Solving for biaxial strain in the (0001) plane: the minimum direct gap of Ga2TeSe (P-6m2)

At which biaxial strain in the (0001) plane does the minimum direct gap of Ga2TeSe (P-6m2) reach 1.282 eV, within 0.020 eV? HSE06@PBE calculations in GPAW 26.7.0 answer this. The calculations start from structures already relaxed with PBE+D3(BJ). The set of possible settings consists of -3, -2, -1 and 0 % and nothing in between.

We begin with 0 %. The result is 0.749 eV. The run at the extreme setting returns a value below the target. This leaves settings on one side only, and the next candidate there is -1 %. It yields 0.988 eV. Through the last two results, a straight line hits the target near -2.2 %. At -2 %, the nearest setting we can use, we get 1.237 eV. Still short of the target, we step further to -3 %, which returns 1.278 eV. We accept this result, since it falls within the tolerance around the target 1.282 eV. The search ends after four runs.